Which of 14 crystals of four elements has a Young's modulus of 94 GPa, within 8 GPa? To find out, we calculate the Young's modulus with MACE-MPA-0 in MACE for one candidate after another. We already have the volume per atom of every candidate from earlier calculations. These values are:

| candidate | structure | volume per atom (Å³) |
|---|---|---|
| KNi2Sb2P2 | Immm | 22.955 |
| MgZnHgO3 | P3m1 | 14.064 |
| Y2TaBiO7 | Imma | 14.241 |
| LaTaPb2O6 | C2/m | 15.837 |
| Zn8SeS6O | F-43m | 19.470 |
| MgTi4CdO8 | F-43m | 11.695 |
| SrGe2PbO6 | Fm-3m | 11.771 |
| MgPt6PbO8 | Pm-3 | 12.381 |
| SrTiAl2O6 | P-3m1 | 11.540 |
| RbYHf2O6 | P4/mmm | 13.857 |
| Zn3FeNi3Ge | P4mm | 12.651 |
| Ti2TaAl3Co6 | Pmm2 | 12.773 |
| MgZn2Hg2S5 | Imm2 | 23.336 |
| ZrTa2CN2 | Pm | 12.271 |

We rely on a trend seen in earlier results for crystals of four elements. Those with a larger volume per atom mostly have a lower Young's modulus.

Starting with Ti2TaAl3Co6, we obtain 177 GPa. Since the result exceeds the target, the next choice is LaTaPb2O6, whose volume per atom of 15.837 Å³ is larger. It yields 98 GPa. This crystal is the one the search was for. It took two runs to find it.